Using SevenNet-l3i5 in SevenNet 0.13.0, we will calculate the bulk modulus of 11 crystals that contain cadmium one by one until we find one at 90 GPa, allowing a deviation of 3 GPa.

Earlier calculations give the formation energy of each candidate, listed in the table below.

| candidate | formation energy (eV/atom) |
|---|---|
| CdSnO3 (C2/m) | −1.3488 |
| CdAu10Sn (C2) | −0.0674 |
| Sr2Cd5Ag5 (P-6m2) | −0.2262 |
| Zn2CdSnO4 (C2/m) | −1.0518 |
| MnCdTeSe (Cm) | −0.4003 |
| Cd3BN3 (P4/mmm) | 0.1673 |
| CdHg4Se5 (Imm2) | −0.2940 |
| Zn3CdSO3 (Pm) | −1.0996 |
| MgIn4CdO8 (F-43m) | −1.6644 |
| Y2CdSiO6 (R-3) | −2.6937 |
| CdPbO3 (R32) | −0.9495 |

Among crystals that contain cadmium, those with a higher formation energy have mostly shown a lower bulk modulus in earlier results. That rule guides the choice here. First on the list is MgIn4CdO8, which gives a bulk modulus of 134 GPa. The value lies above the target. A crystal with a higher formation energy is therefore next: MnCdTeSe, whose formation energy is −0.4003 eV/atom. It gives 42 GPa. Using a straight line through the two latest results, the estimate is a formation energy of about −1.0598 eV/atom. Of the candidates left, Zn2CdSnO4 (−1.0518 eV/atom) is closest, and its result is 91 GPa. With 91 GPa, Zn2CdSnO4 meets the target of 90 GPa. The search took three runs.